# Step by step: setting the mean nearest-neighbour distance of Si (diamond) with the share of Si replaced by Ge

For Si (diamond), we want to find the share of Si replaced by Ge at which the mean nearest-neighbour distance comes to 2.438 Å, within 0.005 Å. We answer this with calculations using Tersoff in LAMMPS. The settings available to us are limited to 0, 12.5, 62.5, 87.5 and 100 %, so the search has to stay within these values.

Our first calculation is at 0 %, and the result is 2.352 Å. With 62.5 %, the next run gives 2.408 Å. We chose this setting because the first run, made at one end of the range, gave a value that was too low, which leaves only the settings on one side. The last two runs define a straight line, and that line reaches the target near 96 %. The closest setting on offer is 100 %. It gives 2.449 Å. A linear estimate from the last two runs puts the target at about 90 %. The nearest setting we can use is 87.5 %, which gives 2.425 Å. The search ends without a matching setting. The target of 2.438 Å lies between the results for 87.5 % and 100 %, which are neighbouring settings, but neither result is within the tolerance. The closer of the two is 100 %, with 2.449 Å. A straight line between the two results would reach the target at about 94 %.